**Search over biaxial strain in the (0001) plane for a given minimum direct gap in LiAlO2 (R-3m)**

PBEsol calculations in FLEUR are used to find at which biaxial strain in the (0001) plane the minimum direct gap of LiAlO2 (R-3m) equals 6.50 eV, within 0.05 eV. The accessible settings are limited to -2.4, -1.2, 0, +1.2 and +2.4 %, and no intermediate values can be run.

At +2.4 %, the first run gives 5.83 eV. Because the opening run used the extreme setting and fell short of the target, the remaining options all lie on one side of it. Next in line is +1.2 %, with a result of 6.18 eV. Drawing a straight line through the last two results points to about +0.1 %. At 0 %, the nearest setting available, the result is 6.49 eV. This is within the tolerance of the target, and the search ends.

In order of execution, the runs discussed so far are summarized below.

```json
[
  {"strain (%)": 2.4, "minimum direct gap (eV)": 5.83},
  {"strain (%)": 1.2, "minimum direct gap (eV)": 6.18},
  {"strain (%)": 0, "minimum direct gap (eV)": 6.49}
]
```